### Transverse strain of Ba4ScTa2SbO12 (P4/mmm) as a function of strain along [110] under uniaxial stress

Ba4ScTa2SbO12 (P4/mmm): vary strain along [110] under uniaxial stress until the transverse strain is -0.449 % (tolerance 0.050 %). Calculated with PBEsol using the unnamed code. Runs are available only at -2, -1, +1 and +2 %.

First run at +1 % gives -0.233 %.

+2 % was chosen next because a crystal that is stretched in one direction usually shrinks across it and the value so far is too high. It gives -0.448 %.

This is within the tolerance around the target of -0.449 %, so the search ends here after two runs.